To find the biaxial strain in the (001) plane that brings the volume per atom of Si5Ge4C (Imm2) to 18.68 Å³ (within 0.02 Å³), a series of PBEsol calculations was run in the unnamed code. Runs are available only at 0, +0.5, +1 and +1.5 %.

Run 1 was made at 0 % and gave 18.50 Å³. At this stage the value is too low. Given that stretching a crystal usually gives it more volume, +0.5 % is the setting to try. It returns 18.61 Å³. On a linear estimate the target lies at about +0.82 %. Running at the nearest available setting, +1 %, yields 18.72 Å³. The search ends without a match. The target of 18.68 Å³ lies between the results for +0.5 % and +1 %, two neighbouring settings, but neither is within tolerance. The closest is +1 %, with 18.72 Å³. A straight line between the two results reaches the target at about +0.82 %.